On the pressure at which Al4GaP5 (Imm2) attains a set lattice parameter c

Target: a lattice parameter c of 5.432 Å for Al4GaP5 (Imm2), within 0.002 Å, reached by adjusting the pressure. Each run is a PET-OMAD-S calculation in UPET. Runs can be performed at the following settings only: 0, 0.5, 1 and 1.5 GPa.

The search begins at 0 GPa, which gives 5.463 Å. The value so far is too high. Since pressure usually shortens the lattice parameters, 0.5 GPa was run next. It gave 5.452 Å.

A straight line through the two latest results meets the target at about 1.41 GPa. The setting 1.5 GPa is taken as nearest and gives 5.431 Å. This is close enough to the target. The search was completed in three runs.